## Matching a prescribed ionisation energy within a set of films with (110) faces

Which of 12 films with (110) faces has an ionisation energy of 8.14 eV, within 0.10 eV? We calculate ionisation energy for one candidate at a time, at the r2SCAN level with the unnamed plane-wave code.

The table below lists the band gap of each candidate, known from earlier calculations.

| candidate | crystal structure | film | band gap (eV) |
|---|---|---|---|
| ZnBeTe2(110) | I-42d | 6.2 Å | 1.85 |
| HfSiO4(110) | I4_1/amd | 4.7 Å | 4.56 |
| Ge(110) | diamond | 10.2 Å, H-capped | 1.02 |
| SnSeS(110) | Imma | 13.5 Å | 0.77 |
| Th5Si5Se4O16(110) | – | 13 Å, Se at the surface | 2.00 |
| In2AsP(110) | – | 8 Å, As at the surface | 1.47 |
| NbN(110) | I4_1md | 9.3 Å | 0.46 |
| HC2N3(110) | Cmc2_1 | 3.9 Å | 2.89 |
| InP(110) | zinc blende | 10.4 Å | 1.39 |
| SrZn2CdO4(110) | – | 9 Å, Sr at the surface | 0.38 |
| LaSO(110) | Cmce | 10.7 Å | 2.18 |
| SiO2(110) | C222_1 | 13.0 Å | 2.42 |

Within films with (110) faces, previous results link a larger band gap mostly to a higher ionisation energy. The next candidate is chosen with this in mind.

For InP(110), the first candidate, the calculated ionisation energy is 5.40 eV. Since the value is too low, HC2N3(110) is tried next, having a larger band gap of 2.89 eV. It yields 6.64 eV. A larger band gap is needed, and HfSiO4(110) (4.56 eV) is calculated next, returning 8.16 eV. The result matches the target of 8.14 eV, so this crystal is the one sought.